## Search for the biaxial strain in the (001) plane at which W3Mo4 (Fmmm) reaches a target strain normal to the plane

This section describes a search for the biaxial strain in the (001) plane that brings the strain normal to the plane of W3Mo4 (Fmmm) to -0.61 %, with a tolerance of 0.10 %. All runs use EAM in LAMMPS 22 Jul 2025. Calculations can be performed only at -1.6, -0.8, +0.8 and +1.6 %.

The search is started at -0.8 %, where 0.66 % is found. Because a crystal that is stretched in a plane usually gets thinner across it and the current value is too high, +0.8 % is chosen for the next run. It yields -0.66 %. This is within the tolerance around the target of -0.61 %, and the search is ended after two runs.